At which biaxial strain in the (110) plane does the density of ScB12 (Fm-3m) come to 2.96 g/cm³, to within 0.01 g/cm³? This is answered here by PBEsol calculations using VASP. Calculations are available only at the settings -2.25, -1.5, -0.75 and 0 %.

The initial run is carried out at 0 % and gives 2.89 g/cm³.
The current value being too low, the next setting is taken on the side indicated by the fact that stretching a crystal usually lowers its density. At -0.75 %, 2.93 g/cm³ is found.
From a straight line through the two latest points, the target is expected at about -1.31 %. A run at -1.5 %, the nearest possible setting, gives 2.96 g/cm³.
With this result inside the tolerance, the search is complete after three runs.